For FeNi3 (C2/m), we are looking for the biaxial strain in the (001) plane that gives a density of 8.49 g/cm³ within 0.01 g/cm³. Each run is a revPBE calculation in SIESTA. Only -0.5, 0, +0.5 and +1 % are open to us as settings for the runs.

The first run, at 0 %, gives 8.46 g/cm³.

Our current value is too low, and stretching a crystal usually lowers its density. That tells us which side to search, so the next setting was -0.5 %, giving 8.49 g/cm³.

That is within the tolerance, so the search ends here after two runs.